To find which of 14 crystals that contain boron has a minimum direct gap within 0.1 eV of 2.7 eV, I calculated the candidates in turn with PBE, using VASP.

I already had the mean nearest-neighbour distance of every candidate from previous calculations, listed below.

```
candidate           mean nearest-neighbour distance (Å)
NaBF4 (Cmcm)                                       1.57
RbCd2BO3F2 (R32)                                   1.91
InBN2 (R-3m)                                       2.01
Zn4B3SbO10 (Cm)                                    1.58
Li2ZrAlBO6 (R3m)                                   1.73
Ga3BAs4 (P-43m)                                    2.29
AlGa2BN4 (Cm)                                      1.75
YGaBN3 (P3m1)                                      1.82
B3SbP2 (P3m1)                                      2.00
Al6GaBN8 (P-42m)                                   1.82
SnPbB12 (P4/mmm)                                   1.91
Al2GaB3P3N3 (P31m)                                 1.78
LaIn3B4O12 (R32)                                   1.55
Al3BP4 (P-43m)                                     2.18
```

Among crystals that contain boron, a larger mean nearest-neighbour distance has mostly gone with a smaller minimum direct gap in earlier results. I let that steer which candidate to try.

The first crystal I calculated was LaIn3B4O12, which gave 3.5 eV.

That was too high. I tried Zn4B3SbO10 next, with a mean nearest-neighbour distance of 1.58 Å, which is larger, and found 3.0 eV.

Too high. Next I took Li2ZrAlBO6, whose mean nearest-neighbour distance is larger (1.73 Å), and got 3.1 eV.

This didn't follow the rule: Li2ZrAlBO6 took me further from the target. Evidently mean nearest-neighbour distance doesn't decide everything, so I continued. Since the result was above the target, we moved to a larger mean nearest-neighbour distance and took Al2GaB3P3N3 (1.78 Å), which gave 1.0 eV.

The last two points, on a straight line, suggest a mean nearest-neighbour distance of about 1.74 Å. Among those left, AlGa2BN4 is nearest with 1.75 Å. It came out at 2.7 eV.

That makes this the crystal I was after, matching 2.7 eV closely enough.